**Share of P replaced by N and the lattice parameter c of Ga5As2P3 (R3m)**

We seek the share of P replaced by N at which Ga5As2P3 (R3m) has a lattice parameter c of 15.23 Å, within 0.04 Å. The answer comes from PET-OMat-S calculations in UPET. Only the settings 0, 33.3, 66.7, 83.3 and 100 % are available for runs.

First, a run at 0 %. It gives 16.35 Å. The search started from an extreme setting. That run gave a value that was too high. All remaining settings therefore lie on one side. The next choice was 33.3 %, which gave 15.81 Å.

A straight line through the last two runs reaches the target at about 69 %. The nearest available setting is 66.7 %. It gives 15.47 Å. The last two runs define a straight line. It meets the target near 90 %. The nearest setting we can use is 83.3 %, which gives 15.21 Å. This matches the target within the tolerance, so the search ends after four runs.